The search seeks, among 11 crystals that contain indium, one with a minimum direct gap of 1.11 eV to within 0.10 eV, calculating each candidate in turn with HSE06@PBE in GPAW. Structures had previously been relaxed with PBEsol. The candidates, with their known mean atomic mass:

| candidate | mean atomic mass (u) |
|---|---|
| BaIn2P2 (P6_3/mmc) | 85.8 |
| Mg2Ga3InO8 (R-3m) | 35.8 |
| Al3InAs4 (P-43m) | 61.9 |
| AlInSe3 (R3c) | 75.7 |
| In2S3 (P6_1) | 65.2 |
| ZnIn2O4 (Pnma) | 51.3 |
| Ga3In3WO12 (R3) | 48.9 |
| YInO3 (P3m1) | 50.3 |
| AlGa2In2N5 (Imm2) | 46.6 |
| AlInBN3 (Cm) | 32.4 |
| AlGaInP3 (Cm) | 50.7 |

Among crystals that contain indium, a higher mean atomic mass has mostly gone with a smaller minimum direct gap in earlier results. The choice of candidates follows this rule.

Starting with AlGa2In2N5, the result is 2.00 eV. The value is too high. Al3InAs4 is calculated next, because its mean atomic mass of 61.9 u is higher. The result is 2.08 eV. Against the rule of thumb, Al3InAs4 lies further from the target, a sign that mean atomic mass is not all that counts. To lower the result, AlInSe3, with a higher mean atomic mass of 75.7 u, is calculated next: 1.16 eV. This meets the target of 1.11 eV within the tolerance, so the crystal is the one looked for.